Among 14 crystals of two elements, we look for a transverse speed of sound of 2.76 km/s within 0.07 km/s, computing each candidate with MACE-MPA-0 in MACE.

The table below lists the volume per atom of each candidate from earlier calculations.

```
candidate           volume per atom (Å³)
AlNi (P4/mmm)                       12.0
Re3P (I-42m)                        14.0
In3Au (Immm)                        25.3
TaTe4 (P4/mcc)                      29.8
LuY (P-3m1)                         30.6
Si3Sn (P-4m2)                       24.0
Ni3Pd (Imm2)                        12.2
Ni2Pd (Immm)                        12.5
FePt3 (Cu3Au type)                  15.0
Fe7Co (C2/m)                        11.8
Mg3Sn (P6_3/mmc)                    22.8
ZnSe (wurtzite)                     23.8
Nb3C2 (Pnma)                        12.5
Ta6C5 (C2/m)                        11.9
```

Among crystals of two elements, a larger volume per atom has mostly gone together with a lower transverse speed of sound in earlier results, and the search makes use of this.

For ZnSe, the first candidate, we obtain a transverse speed of sound of 2.27 km/s. This is too low, so we take a crystal with a smaller volume per atom next: FePt3, whose volume per atom is 15.0 Å³. It gives 2.37 km/s. Since the result is too low, we go to a smaller volume per atom: Fe7Co, at 11.8 Å³, gives 3.55 km/s. A straight line through the last two results puts the target at a volume per atom of about 13.9 Å³. Among the remaining candidates Re3P comes nearest (14.0 Å³), and it gives 2.39 km/s. Too low. Next comes Ta6C5, with a smaller volume per atom of 11.9 Å³. We obtain 3.45 km/s. Too high. Next comes Ni2Pd, with a larger volume per atom of 12.5 Å³. We obtain 2.72 km/s. This crystal matches the target of 2.76 km/s, and the search stops after six runs.